**Control of strain normal to the plane in Mo2B (I4/mcm) by biaxial strain in the (001) plane**

We determine, with r2SCAN calculations in VASP 6.6.1, the biaxial strain in the (001) plane that brings the strain normal to the plane of Mo2B (I4/mcm) to -0.9 % within 0.2 %. The available settings are limited to -2, -1, +1 and +2 %.

A first calculation at -1 % gives 0.9 %. So far the value is too high. The next setting, +1 %, is chosen on the side indicated by the fact that a crystal that is stretched in a plane usually gets thinner across it, and it gives -0.8 %. The result lies within the tolerance, so the search stops here.